I want to know at which strain along [0001] under uniaxial stress the transverse strain of Mn3Al3Ir2 (P-6m2) comes to -0.35 %, within 0.05 %. To find out, I run SevenNet-0 calculations in SevenNet 0.13.0. For this question, I am limited to -2, -1, +1 and +2 %.

I begin at +1 %, which gives -0.22 %.

My result is too high at this point. Since a crystal that is stretched in one direction usually shrinks across it, the next setting should be +2 %. It gives -0.45 %.

The search ends without a match. +1 % and +2 % are neighbouring settings whose results bracket -0.35 %, yet both miss the tolerance. I report +2 % as the closest, at -0.45 %, and a linear interpolation puts the target near +1.6 %.